## Using biaxial strain in the (100) plane to steer InPS4 (I-4) toward a chosen strain normal to the plane

Target: a strain normal to the plane of -1.00 % for InPS4 (I-4), with a tolerance of 0.10 %. The setting to vary is the biaxial strain in the (100) plane, and the calculations use r2SCAN in the unnamed code. The settings available for the runs are -1.5, -0.75, +0.75 and +1.5 %, and no others.

First setting: -1.5 %. Result: 1.07 %. The value so far is too high. Since a crystal that is stretched in a plane usually gets thinner across it, we move to +0.75 %, which gives -0.50 %. A linear estimate based on the last two runs gives +1.47 %. Next is +1.5 %, the closest available setting, with a result of -0.98 %. This is within the tolerance, so the search ends here.

The runs described above are summarized below in the order they were performed.

```
strain (%)  normal strain (%)
-1.5                     1.07
0.75                    -0.50
1.5                     -0.98
```